## Matching a target band gap within crystals that contain indium

This entry searches 11 crystals that contain indium for one whose band gap is 1.8 eV to within 0.1 eV. Candidates are calculated one after another with rev-vdW-DF2, using CP2K 2026.2. The geometries are taken from an earlier relaxation carried out with PBE.

What is known beforehand is the mean atomic mass of each candidate, as given below.

```
candidate     structure  mean atomic mass (u)
AlIn2AsP2          Imm2                    66
Al2InN3            Immm                    35
InBC              P-6m2                    46
Sc3InN4           P-43m                    38
Y2ScInN4             Cm                    49
Sc4InN5            Immm                    36
Al2In3Sb3As2       Imm2                    91
Ga5InN6              R3                    46
InTe             I4/mcm                   121
AlInAs2            Ima2                    73
Al2InP3          Cmc2_1                    44
```

Earlier results for crystals that contain indium point to a tendency for the band gap to be smaller when the mean atomic mass is higher, and the search makes use of this. The crystal Sc3InN4 comes first, and its band gap turns out to be 2.1 eV. The value is too high, which points to a higher mean atomic mass. The next choice, InBC at 46 u, yields 0.0 eV. That is too low, so a crystal with a lower mean atomic mass is chosen next: Al2InP3, whose mean atomic mass is 44 u. It gives 1.8 eV. This meets the target of 1.8 eV within the tolerance, so this crystal is the match, after three runs.